### Tuning the in-plane stress of HfZnO3 (R3c) by biaxial strain in the (11-20) plane

I searched for the biaxial strain in the (11-20) plane that gave HfZnO3 (R3c) an in-plane stress of 2.47 GPa within 0.50 GPa, calculating each setting with PBE in VASP 6.6.1. Runs were possible at -2, -1, +1 and +2 % and at no other settings.

I started at -1 %, which gave -2.82 GPa. With the result too low, I used the fact that more stretching needs more tensile stress to pick the side of the next step. +1 % gave 2.66 GPa. That matched the target of 2.47 GPa within the tolerance, so I stopped. Interpolating between the runs, exactly 2.47 GPa would have been reached at about +0.93 %.